### Finding the pressure that gives SiGe3O8 (Immm) a target band gap

Calculations with PBE in GPAW 26.7.0 are used to find out at which pressure the band gap of SiGe3O8 (Immm) equals 2.36 eV, to within 0.01 eV. The crystal structures used here were relaxed beforehand with PBEsol. No run can be made at settings other than 0, 1.5, 3, 4.5 and 6 GPa.

A first run is made at 0 GPa. It gives 2.29 eV. Because the first run was made at an extreme setting and came out too low, every remaining choice lies on one side of it. The workflow therefore moves to 1.5 GPa, and this run returns 2.36 eV. This value matches 2.36 eV within the tolerance, which ends the search.